# Picking from crystals that contain nitrogen by effective electron mass

Among 10 crystals that contain nitrogen I want to find one with an effective electron mass of 0.82 mₑ, within 0.04 mₑ. The effective electron mass is computed with WC in Quantum ESPRESSO for one candidate after another. The table below lists the band gap of every candidate, taken from earlier calculations.

```
candidate  structure  band gap (eV)
AgNO3            R3m            1.4
ScInN2        P4/mmm            0.5
SiGeC4N8       P-43m            4.4
CuCSN         P6_3mc            1.9
ZnSiN2          P3m1            0.7
NaN3            R-3m            4.0
BaSrIN           R3m            1.5
B2PN           P-4m2            0.3
Al2PN         Pmc2_1            0.5
B2PN          Pmc2_1            0.8
```

Among crystals that contain nitrogen, a larger band gap has mostly gone with a larger effective electron mass in earlier results, so I let that steer the search. To begin, I calculate Al2PN and obtain an effective electron mass of 0.24 mₑ. The value falls short, so I look for a larger band gap and pick CuCSN, at 1.9 eV. Its result is 0.78 mₑ. This is close enough to the target of 0.82 mₑ, so I stop here with this crystal after two runs.